**Finding the share of S replaced by Se that gives TaCu3S4 (P-43m) a chosen mean nearest-neighbour distance**

At which share of S replaced by Se does the mean nearest-neighbour distance of TaCu3S4 (P-43m) reach 2.46 Å, within 0.01 Å? Calculations with PET-OMat-S in UPET answer this. Runs can be made at 0, 25, 50, 75 and 100 % only.

A first calculation at 75 % yields 2.38 Å. The value is below the target. The direction is not yet known, so a second run follows at 25 %. The result is 2.35 Å. The direction was wrong. A run at 100 % follows on the other side. The result is 2.46 Å. This is within the tolerance, and the search ended.